At which strain along [1-100] under uniaxial stress does the volume per atom of Si4Ge (R-3m) equal 21.12 Å³, within 0.02 Å³? The question is answered by PBE calculations in Quantum ESPRESSO. Calculations can be carried out only at the following settings: -1.5, -0.75, 0, +0.75 and +1.5 %.

At 0 %, the first run yields 21.01 Å³.

At this stage the result was too low. It is known that stretching a crystal usually gives it more volume. Accordingly, the search moved to +0.75 %, where the calculated value was 21.11 Å³.

This satisfies the tolerance. In total the search comprised two runs.